### Adjusting the strain along [001] under uniaxial stress to reach a target density in Ta2O5 (Cmmm)

For Ta2O5 (Cmmm), we want to find the strain along [001] under uniaxial stress at which the density comes to 7.227 g/cm³, within 0.010 g/cm³. We answer this with calculations using PBE in Quantum ESPRESSO 7.5. To answer this, we work with a short list of settings: 0, +1.5, +3 and +4.5 %. No other settings can be used for the runs.

The search starts at 0 %, where the result is 7.418 g/cm³.

At this point the result is too high. Here a basic fact helps us: stretching a crystal usually lowers its density. Following it, we choose +3 % for the next run and obtain 7.229 g/cm³. This is within the tolerance, so we stop. In total the search needed two runs.